## Screening crystals that contain silicon for a target minimum direct gap

The minimum direct gap of 12 crystals that contain silicon is to be calculated with TASK in GPAW, one candidate at a time, until one meets 2.6 eV within 0.2 eV. All structures had previously been relaxed with PBE, a different method from the one used for the properties. Each candidate's mean atomic mass, already known, appears in the table below.

```
candidate	structure	mean atomic mass (u)
SrSc2Si2	P4mm	46.74
SrY2Si2	P4mm	64.32
MgSiN2	Pna2_1	20.10
TiSiO4	Cmmm	23.32
MgSiAs2	Pna2_1	50.56
Si3SnC4	P3m1	31.38
ZrHfSi2O8	I-4m2	37.82
SiC	P6_3mc	20.05
SiGeS4	P2_1	38.16
Zr2HfSiO8	P-4m2	43.08
SnSiO4	Cmmm	35.13
SiGe3	P3m1	61.49
```

The choice of candidates was guided by earlier results for crystals that contain silicon, in which a higher mean atomic mass mostly came with a smaller minimum direct gap. The first calculation, for Si3SnC4, yields 3.4 eV. With the result too high, the search moves to SiGeS4, whose mean atomic mass of 38.16 u is higher, and obtains 2.6 eV. The search thus ends with this crystal as the one that was sought.